Our aim is a crystal with a maximum atomic spin moment of 0.911 μB, within 0.100 μB, among 10 films that contain palladium. We calculate candidates one after the other with PBEsol in the unnamed code. The candidates and their densities of states near the Fermi level, known from earlier calculations, appear in the table.

| candidate | crystal structure | film | DOS within 0.2 eV of the Fermi level (states/eV per atom) |
|---|---|---|---|
| MnFePdSi(110) | F-43m | 4.1 Å | 0.9 |
| Th5Mn4Pd6Si10(100) | – | 10 Å, Mn at the surface | 0.8 |
| Co4NiPd2(100) | – | 10 Å, Ni at the surface | 1.2 |
| NiPd(110) | P4/mmm | 9.4 Å | 1.7 |
| Ni4Pd(10-11) | R-3m | 4.4 Å | 1.8 |
| Ni4Pd2Pt3(001) | – | 12 Å, Pd at the surface | 1.5 |
| Mn2NiPd(110) | P4/mmm | 4.1 Å | 0.6 |
| Fe6PdPt(111) | – | 8 Å, Pd at the surface | 1.2 |
| Ni5Pd3Ru2(110) | – | 9 Å, Ru at the surface | 1.4 |
| CoNiPd2(110) | Pmm2 | 10.6 Å | 1.2 |

For films that contain palladium, earlier results show that the maximum atomic spin moment mostly falls as the density of states near the Fermi level rises, with a higher density of states near the Fermi level giving a smaller maximum atomic spin moment. This steers the search.

Our first calculation, for Fe6PdPt(111), yields a maximum atomic spin moment of 2.803 μB.

To bring the value down, we take Ni4Pd(10-11), a crystal with a higher density of states near the Fermi level of 1.8 states/eV per atom. The result is 0.874 μB.

With this result the crystal matches 0.911 μB, and the search stops after two runs.